This search looks for an effective hole mass of 0.204 mₑ, within 0.010 mₑ, among 12 crystals that contain aluminium. Each candidate is calculated in turn, using PBEsol in VASP 6.6.1. The table lists the band gap of each candidate from earlier calculations.

| candidate | band gap (eV) |
|---|---|
| Al2Ga9InN12 (Cm) | 1.97 |
| AlIn5As3P3 (P3m1) | 0.30 |
| AlGa7In4As6P6 (P1) | 0.31 |
| Al8Sb4As3P (I-4m2) | 0.59 |
| AlGa3Cd2S8 (C2) | 2.29 |
| Al3InAs2P2 (Pm) | 1.39 |
| AlIn3AsP3 (P3m1) | 0.57 |
| Al2InSbAs2 (I-4m2) | 0.62 |
| LaLuAl2O6 (P4/mmm) | 3.16 |
| Al3InHg2Te8 (C2) | 0.83 |
| Al3B2As5 (R3m) | 0.42 |
| Al2InP3 (Cm) | 1.70 |

The search relies on a rule for crystals that contain aluminium. From earlier results, those with a larger band gap mostly show a larger effective hole mass.

Candidate 1 is Al2Ga9InN12, with a result of 0.451 mₑ. Above the target, so we move to a smaller band gap. Al3InAs2P2 has 1.39 eV and gives 0.253 mₑ. The result is above the target. Next is Al3InHg2Te8, whose band gap is smaller, at 0.83 eV. It gives 0.203 mₑ. The search is complete. This is the crystal it was looking for.